## Which pressure gives LiInH2F2 (R3m) the desired change in volume per atom

Target: a change in volume per atom of -11.97 % for LiInH2F2 (R3m), within 0.40 %. Setting: pressure. Method: PBEsol in VASP 6.6.1. Calculations are available only at 2, 4, 6 and 8 GPa.

At 2 GPa, the result is -3.62 %. The search began at an end of the available settings. That result exceeds the target. The next candidate is 4 GPa, on the only side left. It yields -6.70 %. A linear estimate from the last two runs gives about 7.4 GPa. We run at 8 GPa, the closest setting, and obtain -11.82 %. The result lies within the tolerance. The search ends after three runs.